One at a time, 13 crystals of three elements are calculated with PBEsol in VASP 6.6.1 until one shows a volume per atom of 21.4 Å³, within 0.5 Å³.

Listed below is the mean atomic mass of every candidate, which is known in advance.

| candidate | structure | mean atomic mass (u) |
|---|---|---|
| ZrTi4N5 | R-3m | 35.27 |
| Fe2Ni5Pt | Cmmm | 75.03 |
| Hg6Te5Se | Cm | 160.04 |
| VPO5 | P4/n | 23.13 |
| NaFeO2 | C2/m | 27.71 |
| Al6Cu2Ir | P2/m | 53.47 |
| Ag3PSe4 | Pmn2_1 | 83.81 |
| InAgSe2 | R-3m | 95.16 |
| FeCoSi4 | R-3m | 37.85 |
| Ni3Sn2Sb2 | C2/m | 93.86 |
| TiOsP | P-62m | 89.69 |
| Al3GaS6 | Cm | 34.30 |
| ZrSiGe | F222 | 63.98 |

Since earlier results for crystals of three elements show a higher mean atomic mass mostly going with a larger volume per atom, the candidates are chosen accordingly.

1. The first candidate is NaFeO2, and its volume per atom comes out as 10.4 Å³.
2. Since the result is too low, the next candidate has a higher mean atomic mass. This is TiOsP, at 89.69 u, and it gives 13.7 Å³.
3. The value falls short, so the choice falls on a higher mean atomic mass: Hg6Te5Se (160.04 u) yields 33.6 Å³.
4. Too high a result calls for a lower mean atomic mass, and Ni3Sn2Sb2, with 93.86 u, gives 17.8 Å³.
5. A straight line through the last two results puts the target at a mean atomic mass of about 108.94 u. Of those left, InAgSe2 comes nearest (95.16 u), and it gives 21.7 Å³.

The crystal thus meets the target within the tolerance, and the search ended.